The question addressed here is which biaxial strain in the (0001) plane gives InN (wurtzite) an in-plane stress of −8.653 GPa, with a tolerance of 0.800 GPa. The answer is obtained from PBEsol calculations in Quantum ESPRESSO. Calculations are available only at the following settings: -3, -1.5, +1.5 and +3 %.

An initial calculation at −1.5 % yields −3.941 GPa. With the value too high, the relation that more stretching needs more tensile stress determines the side on which to continue. The run at −3 % returns −8.210 GPa. This result is within the tolerance, and the search ends after two runs.